Among 10 crystals that contain indium I want to find one with a band gap of 1.1 eV, within 0.1 eV. The band gap is computed with r2SCAN in the unnamed code for one candidate after another. The table below lists the mean atomic mass of each candidate, which is already known.

```
candidate   structure  mean atomic mass (u)
Al2In2AsP3         Cm                  56.4
Ba2InAsO6      P4/mmm                  56.0
Ti4In2NO        P-3m1                  56.4
HfIn2CdO6       P-6m2                  61.7
Zr3AlIn2       P4/mmm                  88.4
In3Pb            Cmmm                 137.9
GaIn3As2P2        R3m                  78.2
InAlN2         P4/nmm                  42.5
Y2InN3         P4/mmm                  55.8
ScAl2InN4       P-42m                  33.7
```

I rely on a pattern seen earlier for crystals that contain indium: those with a higher mean atomic mass mostly show a smaller band gap.

For InAlN2, the first candidate, I find 2.2 eV. The result is too high. The next candidate should have a higher mean atomic mass, so I take HfIn2CdO6, with 61.7 u, and obtain 0.0 eV. Drawing a straight line through the two latest points, I expect the target at a mean atomic mass of about 52.1 u. I take Y2InN3, at 55.8 u, the nearest one left, and obtain 0.6 eV. After three runs, I have to stop the search here. From the results so far and the rule that guided it, the crystal I want should have a mean atomic mass between 42.5 u and 55.8 u, but none of the candidates I have not yet tried falls in that range. The closest I came was Y2InN3, with 0.6 eV.